**The mean nearest-neighbour distance across crystals of space group R3m that contain nitrogen and the choice of a candidate**

In this protocol the mean nearest-neighbour distance of 12 crystals of space group R3m that contain nitrogen is calculated one crystal after the other with PBE in VASP until one of them reaches 2.2123 Å within 0.0100 Å. The following table lists the mean atomic mass of each candidate, which is already known.

```
candidate    mean atomic mass (u)
Al3GaInN5                      34
Zr2HfCrN4                      59
Al2GaInN4                      37
Ti4MoCN4                       36
Zr2Hf2C3N                      74
MgRuN2                         38
ZrTiN2                         42
Hf4VCN4                        83
Hf3Ta2Nb2N7                    84
Ga3In2N5                       51
VWCN                           65
TaMoN                          97
```

The choice of candidate follows a trend seen in earlier results for crystals of space group R3m that contain nitrogen: where the mean atomic mass is higher, the mean nearest-neighbour distance is mostly larger as well.

The first candidate is Al2GaInN4, for which the mean nearest-neighbour distance comes out as 1.9399 Å.

To raise the value toward the target, a crystal with a higher mean atomic mass is chosen next: Hf3Ta2Nb2N7, at 84 u, which gives 2.2214 Å.

Since the value falls inside the tolerance, the search ends here with this crystal as the one sought.